I tried to determine the biaxial strain in the (001) plane at which NiW (P4/mmm) reaches a maximum zone-centre phonon frequency without LO shift of 226.06 cm⁻¹, allowing a deviation of 0.70 cm⁻¹. All runs were done with PET-OMat-S in UPET 0.3.1. The settings available to me were -3.6, -2.4, -1.2 and 0 %, and no others.

The first calculation was at 0 %, and the result was 217.59 cm⁻¹. The starting setting was already at the limit of the range, and the value was too low, so only one direction was left to search. The run with −2.4 % gave 226.06 cm⁻¹. Since this lies within the tolerance, I took it as the final result and stopped.